The lattice parameter c of Ca2OF2 (Cmmm) depends on the pressure. The aim is a value of 2.9799 Å, within 0.0030 Å. The runs use PBEsol in VASP. Calculations are available only at 0, 1.5, 3 and 4.5 GPa.

The first run is at 1.5 GPa. It gives 2.9980 Å.

A result that is too high calls for a change of setting. The change is chosen because pressure usually shortens the lattice parameters. 4.5 GPa is taken next. It yields 2.9651 Å.

A linear estimate gives about 3.2 GPa. The run is made at 3 GPa, as close as the settings allow. The result is 2.9804 Å.

The tolerance is met. The search took three runs in total.